### Searching crystals that contain phosphorus for a target minimum direct gap

In this exercise, the minimum direct gap of 9 crystals that contain phosphorus is calculated one candidate at a time, using PBE+D3 in CP2K 2026.2, until one comes within 0.100 eV of 3.469 eV.

Earlier calculations give the volume per atom of each candidate, as listed in the table below.

| candidate | structure | volume per atom (Å³) |
|---|---|---|
| InP | wurtzite | 26.1 |
| AlGa2InP4 | P-4m2 | 21.9 |
| B3SbAsP | P3m1 | 14.5 |
| InP | zinc blende | 26.2 |
| GaPO4 | I-4 | 14.7 |
| Ga2InP3 | P3m1 | 22.4 |
| Al4SbAs2P | P-42m | 24.1 |
| Al2SbP | P-4m2 | 24.8 |
| LuGaAsP | Pmm2 | 26.1 |

Earlier results for crystals that contain phosphorus show that those with a larger volume per atom mostly have a smaller minimum direct gap, and we use this to guide the choice. Our first candidate, LuGaAsP, gives 0.695 eV. The value lies below the target, and the next choice is therefore GaPO4, with a smaller volume per atom of 14.7 Å³. Its result is 4.891 eV. Too high. A larger volume per atom should help, so AlGa2InP4 is next, with a volume per atom of 21.9 Å³. It gives 1.354 eV. After three runs, the search stops without a match. Judging by the results so far and the rule that guided the search, the crystal we want should have a volume per atom between 14.7 Å³ and 21.9 Å³, but none of the untried candidates falls in that range. The closest result was that of GaPO4, at 4.891 eV.